The question for HfS2 (CdI2 type) is this: at which biaxial strain in the (0001) plane does its mean nearest-neighbour distance come to 2.5127 Å, within 0.0010 Å? Calculations with PBE+D3(BJ) in VASP 6.6.1 will tell us. Here the choice is limited: a run can be performed at -3, -2, -1 and 0 %, and at no other setting.

The search opens with a run at 0 %, which gives 2.5358 Å. We know that stretching a crystal usually moves its atoms apart. With the current value too high, this points us toward −1 %, and the run there gives 2.5282 Å.

A linear estimate from the last two runs places the target near −3.0 %. The nearest setting we can use is −3 %, and there the calculation gives 2.5134 Å. That falls within the tolerance, so no further runs are needed, and the search is complete after three runs.